The question is simple to state: what pressure gives K2Sr8Si3S5 (Fmm2) a density of 3.15 g/cm³, to within 0.01 g/cm³? Calculations with PBE in SIESTA provide the answer. I can only run the calculation at the following settings: 0, 0.5, 1 and 1.5 GPa.

I start with a run at 0 GPa and obtain 3.08 g/cm³. My result is too low at this point. Since pressure raises the density, the next setting should be 1 GPa. It gives 3.21 g/cm³. A straight line through the last two runs reaches the target at about 0.54 GPa. The nearest setting available is 0.5 GPa, which gives 3.15 g/cm³. This result, 3.15 g/cm³ at 0.5 GPa, is within the tolerance, so the search ends after three runs.